Out of 14 crystals that contain tellurium, which one has a density of 8.2 g/cm³, to within 0.1 g/cm³? I calculated the candidates one by one with MS-B86bl in VASP.

Here is the mean atomic mass of every candidate, which is already available.

| candidate | structure | mean atomic mass (u) |
|---|---|---|
| Bi2Te3 | R-3m | 160.15 |
| Pr2TeO2 | P-3m1 | 88.28 |
| Cd3Te2Se | Imm2 | 111.90 |
| SnPbTeSe | Pc | 133.12 |
| ZnTe | zinc blende | 96.49 |
| Sn3Te2Se | I4/mmm | 115.05 |
| LiAlTe2 | I-42d | 72.28 |
| GeBi2Te2Se2 | R-3m | 129.10 |
| Mg3Te2Se | Immm | 67.85 |
| CdTe | rock salt | 120.00 |
| Hg3Te2Se | Imm2 | 155.99 |
| CdTe | zinc blende | 120.00 |
| GaTe | rock salt | 98.66 |
| SnPbTeSe | Pm | 133.12 |

Among crystals that contain tellurium, the earlier results show a trend: a higher mean atomic mass mostly comes with a higher density. This tells us where to look.

1. For the first calculation I took SnPbTeSe (Pc). The result is 6.8 g/cm³.
2. That is too low, so the next candidate should have a higher mean atomic mass: Bi2Te3, with 160.15 u. It gives 8.1 g/cm³.

With this result the crystal counts as a match for 8.2 g/cm³, and no further candidates need to be checked.